The target is a minimum direct gap of 3.504 eV for GaInO3 (R-3), within 0.006 eV. We calculate with HSE06@PBE in GPAW to locate the biaxial strain in the (0001) plane that gives it. Before these calculations, we relax the crystal structures with r2SCAN. Runs are available at -0.5, 0, +0.5 and +1 % and at no other setting.

The search begins at 0 %, which gives 3.474 eV. The result is too low. One point does not fix the direction, so we test +1 %, which yields 3.393 eV. A straight line through the two latest points meets the target near -0.37 %. At -0.5 %, the closest available setting, we obtain 3.507 eV. The value is close enough to the target, so the search concludes after three runs.